# Finding a target electron affinity among films that contain oxygen

The target is an electron affinity of 6.17 eV, with a tolerance of 0.20 eV. The candidates are 14 films that contain oxygen. The electron affinity comes from vdW-DF2 calculations in SIESTA, one crystal at a time. Structures were relaxed beforehand with PBEsol. The table lists the band gap of each candidate, taken from earlier calculations.

| candidate | crystal structure | film | band gap (eV) |
|---|---|---|---|
| In2O3(001) | C2/m | 19.8 Å | 0.68 |
| Mg2SiGeO6(100) | – | 10 Å, Ge at the surface | 2.58 |
| Sc2O3(0001) | R-3c | 4.7 Å | 2.33 |
| Ba3In2O6(101) | I4/mmm | 4.1 Å | 1.18 |
| InGaZnO4(11-20) | R3m | 8.3 Å | 1.49 |
| ZrHfO4(001) | P2_1/c | 8.0 Å | 3.17 |
| Mg5ZnO6(100) | C2/m | 12.7 Å | 3.51 |
| Mg2TiSiO6(100) | – | 10 Å, Ti at the surface | 3.03 |
| MgSiO3(100) | – | 10 Å, Si at the surface | 3.18 |
| Pb2O3(010) | Cmcm | 5.5 Å | 1.61 |
| MgGeO3(001) | C2/c | 7.6 Å | 1.63 |
| CdSnO3(0001) | R-3 | 20.0 Å | 1.34 |
| In2Ge2O7(110) | C2/m | 5.2 Å | 1.41 |
| LuVO4(001) | I4_1/a | 5.5 Å | 2.97 |

Earlier results for films that contain oxygen show that a larger band gap mostly goes with a smaller electron affinity. This guides the choice of candidates.

MgSiO3(100) is calculated first. It gives 3.60 eV. The result is below the target. The next candidate should have a smaller band gap. InGaZnO4(11-20), at 1.49 eV, gives 4.92 eV. Too low. In2O3(001) is chosen next for its smaller band gap of 0.68 eV. The result is 6.06 eV. This crystal is the match. The search took three runs.